Setting the volume per atom of Nb3VC2N2 (Cm) by way of the strain along [001] under uniaxial stress

At which strain along [001] under uniaxial stress does the volume per atom of Nb3VC2N2 (Cm) reach 10.95 Å³, within 0.01 Å³? Calculations with PET-OMat-S in UPET 0.3.1 should answer this. Keep in mind that runs are restricted to -1, 0, +1 and +2 %.

At -1 %, the result is 10.82 Å³.

We are too low at the moment. Since stretching a crystal usually gives it more volume, +1 % is the sensible next step. It comes out at 10.90 Å³.

A straight line through the last two runs reaches the target at about +2.2 %. The nearest available setting is +2 %, which gives 10.95 Å³.

That is within the tolerance, so the search stops here.